The task was to determine at which biaxial strain in the (111) plane AlP (zinc blende) has a volume per atom of 21.83 Å³ to within 0.05 Å³. I answered it with PET-OMat-S runs in UPET. In this setup, runs are possible only at 0, +1, +2 and +3 %.

I began with a run at +1 %, which gave 21.20 Å³. The last value was too low. Because stretching a crystal usually gives it more volume, I chose +2 % for the next run, and it gave 21.52 Å³.

A straight line through the last two runs reaches the target at about +3.0 %. The nearest available setting is +3 %, which gave 21.85 Å³. At +3 % I obtained 21.85 Å³, which meets the target. In total I needed three runs.

The table below lists all runs described above in the order in which I made them.

| strain (%) | volume per atom (Å³) |
|---|---|
| 1 | 21.20 |
| 2 | 21.52 |
| 3 | 21.85 |